**Searching crystals of space group Cm that contain oxygen for a chosen band gap**

We ask which of 8 crystals of space group Cm that contain oxygen has a band gap of 1.89 eV, within 0.10 eV. The band gap is calculated with HSE03 in VASP, one candidate at a time. The structures used here had previously been relaxed with PBEsol. The following table gives the mean atomic mass, already available for all candidates.

```
candidate	mean atomic mass (u)
Mg2ZnCd3O6	46
Sc2TiSiO7	25
SiGeN2O	29
Mg4ZnCdO6	31
Hf2TiSnO8	54
ZnSiO3	28
VW2MoO10	48
MgZnCd4O6	53
```

The choice of candidates is guided by earlier results for crystals of space group Cm that contain oxygen, in which a higher mean atomic mass usually came with a smaller band gap.

We begin with ZnSiO3, for which the calculation gives 2.46 eV. Being above the target, this result leads us to Mg4ZnCdO6, which has a higher mean atomic mass of 31 u. The calculation returns 3.59 eV. Contrary to the expected tendency, Mg4ZnCdO6 lies further from the target. The mean atomic mass alone does not decide the outcome, and we continue. As the value is too high, the next candidate should have a higher mean atomic mass. For Mg2ZnCd3O6, with 46 u, the calculation gives 1.93 eV. The search thus ends with this crystal, which matches the target of 1.89 eV within the tolerance. In total it took three runs.